## The effective hole mass of crystals of three elements: selecting a candidate with a desired value

The search covers 10 crystals of three elements, of which one with an effective hole mass of 2.53 mₑ, to within 0.06 mₑ, is required. Each candidate is calculated individually with rMS-RPBEl in VASP. The table below lists the band gap of each candidate, taken from earlier calculations.

```
candidate	structure	band gap (eV)
ScBN2	P3m1	2.359
HfGeO4	Cmmm	1.855
AlBN2	P3m1	4.568
Sr2SiO4	I4/mmm	4.550
Ga2BP3	Imm2	1.095
MgCdS2	P3m1	2.364
InBN2	P3m1	0.804
MgHgS2	P3m1	0.991
AgBS2	I-42d	2.254
CaPb3F8	Pm-3m	4.930
```

Among crystals of three elements, a larger band gap has in earlier results mostly gone together with a larger effective hole mass. The search draws on this tendency. For InBN2, the first candidate, the calculation yields 0.34 mₑ. The result lies below the target. A candidate with a larger band gap is therefore selected, namely CaPb3F8, at 4.930 eV, and its calculation yields 2.57 mₑ. This crystal is therefore the one sought, and the search ends.